**Si11Ge3C2 (Cm): finding the right share of Ge replaced by Sn for a target volume per atom**

Looking for the share of Ge replaced by Sn that puts the volume per atom of Si11Ge3C2 (Cm) at 19.72 Å³ to within 0.09 Å³, using MACE-MPA-0 calculations in MACE 0.3.16. The available settings are limited to 0, 33.3, 66.7 and 100 %, and the answer must be sought among these.

The first run, at 66.7 %, gives 19.07 Å³.

Too low so far. To see which direction helps, a second run at 100 %: 19.74 Å³. That is within the tolerance, so the search stops here after two runs.